For K5ICl4 (R-3m), the aim was to find the pressure at which the density reaches 2.416 g/cm³, to within 0.020 g/cm³. The calculations were made with vdW-DF-cx in SIESTA 5.4.2. Only the settings 0, 1, 2 and 4 GPa can be run, and no values in between.

A first run at 0 GPa gave a value of 2.290 g/cm³. It is known that pressure raises the density. As the value was too low, the next run used 1 GPa, and the result was 2.418 g/cm³. As this is within the tolerance, no further runs were needed. The search took two runs in total.